Among 14 crystals that contain sulfur, we look for one with a band gap within 0.100 eV of 3.431 eV. Calculations with SCAN in GPAW are run for one candidate at a time. The geometry of each crystal was taken from a previous relaxation with r2SCAN.

Below, each candidate is listed with its mean atomic mass, which is known beforehand.

```
candidate     structure  mean atomic mass (u)
ZnCd3S4              Cm                 66.36
NaCu4Se2S2         P3m1                 55.47
Cd2HgS3            P3m1                 86.93
Hg2TeS            I-42d                140.21
Cu2TeS            I-42d                 71.69
Na2SrSiS4         I-42m                 36.24
BeS         zinc blende                 20.54
ZnBeTeS              Cm                 58.51
CsGaS2             C2/c                 66.69
Al2Au2SeS3           C2                 77.88
CuBSeS              P-4                 46.35
RbLiS            P4/nmm                 41.49
ZnPbTeS          P4/mmm                108.06
Ge2SnS2O4            P1                 43.57
```

Earlier results for crystals that contain sulfur show that those with a higher mean atomic mass mostly have a smaller band gap. This guides the choice. We begin with Cd2HgS3. Its band gap comes out as 0.674 eV. The result is below the target. We therefore turn to a crystal with a lower mean atomic mass, namely BeS (20.54 u), and obtain 3.594 eV. A straight line through the last two results puts the target at a mean atomic mass of about 24.25 u. Among the remaining candidates, Na2SrSiS4 comes nearest, with 36.24 u, and gives 3.548 eV. The linear estimate from the last two results is a mean atomic mass of about 76.17 u. Of the crystals left, Al2Au2SeS3, at 77.88 u, is nearest, and it gives 2.150 eV. From a straight line through the two latest results, we expect the target near a mean atomic mass of 39.72 u. The nearest remaining candidate is RbLiS, with 41.49 u, which gives 3.403 eV. This crystal meets the target of 3.431 eV within the tolerance, so it is the one we wanted.